Using PBE in VASP 6.6.1, we search for the share of S replaced by Te at which the lattice parameter a of PdPtSe2S2 (single layer) equals 5.6643 Å within 0.0200 Å. In this exercise, calculations are limited to 0, 25, 50, 75 and 100 %.

The first run, at 100 %, gives 5.9292 Å. Our first run sat at the end of the range of settings, and its value came out too high. Only settings on one side remain, so we try 50 % next, which gives 5.7166 Å. The result moved the right way without reaching the target. A run further on, at 25 %, gives 5.6622 Å. We are within the tolerance now, so the search stops here after three runs.